The task is to find the biaxial strain in the (001) plane at which the minimum direct gap of Mo4Se3S5 (Pm) reaches 1.507 eV, within 0.008 eV. We answer this with HSE06@PBE calculations in GPAW. Structure relaxation was done beforehand, using PBE+D3(BJ). Runs can only be done at the following settings: -2.4, -1.6, -0.8 and 0 %.

The first setting is 0 %, which gives 1.666 eV.

The first run used the setting at one end of the range, and its result was already too high. That leaves only the settings on one side, so the next run uses −1.6 %, which gives 1.560 eV.

Fitting a straight line to the last two points gives about −2.40 %. The closest setting we can use is −2.4 %, with a result of 1.505 eV.

That is close enough to 1.507 eV, and the search ends after three runs.